Search among 16 crystals that contain aluminium for a transverse speed of sound of 2.87 km/s, tolerance 0.06 km/s. Each candidate run separately with SevenNet-0 in SevenNet. Mean atomic mass is already known for every candidate. Listed below.

```
candidate       structure  mean atomic mass (u)
AlGaCdS4              I-4                    48
Sc2Al3InCd3O12         Cm                    39
Al2SbAs             P-4m2                    63
Al5Ni3CuRu           P4mm                    48
ScAlInBiO6             R3                    49
AlInP2              P-4m2                    51
AlIn3O6               R-3                    47
Al4Ni2IrRu           R-3m                    65
AlGaInSb3            P3m1                    96
AlB4N5                R3m                    14
GaAl3As4             Pmm2                    56
AlBi3O6                R3                    75
ScAlGaInS6             R3                    45
AlInGeSnO6             R3                    43
AlGa2InS6              R3                    47
TiNbAlMo            F-43m                    66
```

We pick using a trend seen before in crystals that contain aluminium. Those with a higher mean atomic mass mostly have a lower transverse speed of sound. The trend is not assumed beyond crystals that contain aluminium.

Started with AlIn3O6. Got 3.03 km/s. The value is too high. With a higher mean atomic mass of 49 u, ScAlInBiO6 is next and gives 2.95 km/s. Too high. Next comes GaAl3As4, whose mean atomic mass is higher at 56 u. Its result is 2.86 km/s. That matches the target of 2.87 km/s. This is the crystal we looked for.